Target: a volume per atom of 14.323 Å³ for Y2O3 (R-3c), within 0.020 Å³. I vary the biaxial strain in the (11-20) plane and calculate with PET-OMat-S, using UPET. Only -2.4, -1.6, -0.8 and 0 % can be computed, so I stay with those.

The first run, at 0 %, gives 14.751 Å³.

So far the result is too high. I know that stretching a crystal usually gives it more volume. That points to -0.8 %, and there I got 14.607 Å³.

A linear estimate gives about -2.38 %. I take -2.4 %, the nearest setting, and get 14.318 Å³.

That meets the target of 14.323 Å³, and I end the search.

The runs described above, in the order they were made:

```
strain (%)	volume per atom (Å³)
0	14.751
-0.8	14.607
-2.4	14.318
```